# Lattice parameter a of Zr2SiC (Pmmn) as a function of pressure

This entry tracks a search over pressure for Zr2SiC (Pmmn). The target is a lattice parameter a of 3.2786 Å within 0.0010 Å, and each run uses PET-OMat-S in UPET. Runs can be done at 0, 1.5, 3 and 4.5 GPa only.

First run at 0 GPa: 3.2950 Å. Because pressure usually shortens the lattice parameters, a value that is too high means stepping toward 1.5 GPa. Result: 3.2866 Å. The target should fall at about 2.9 GPa, going by a straight line through the last two runs. 3 GPa is the nearest available choice and gives 3.2785 Å. That is within tolerance, so the search stops here.

For reference, here are the runs above in the sequence they were carried out.

| pressure (GPa) | a (Å) |
|---|---|
| 0 | 3.2950 |
| 1.5 | 3.2866 |
| 3 | 3.2785 |